The aim is to find the biaxial strain in the (0001) plane at which YScGaN3 (P3m1) has a mean nearest-neighbour distance of 2.226 Å, within 0.002 Å. The runs use PET-OMAD-S in UPET. Calculations are available only at -3, -2, -1 and 0 %.

At 0 %, the first result is 2.238 Å.

The result so far was too high. Since stretching a crystal usually moves its atoms apart, the next run used -2 %. It gave 2.213 Å.

A linear estimate from the last two runs puts the target near -1.0 %. The closest setting is -1 %, which gives 2.225 Å.

This is within the tolerance, and the search ended.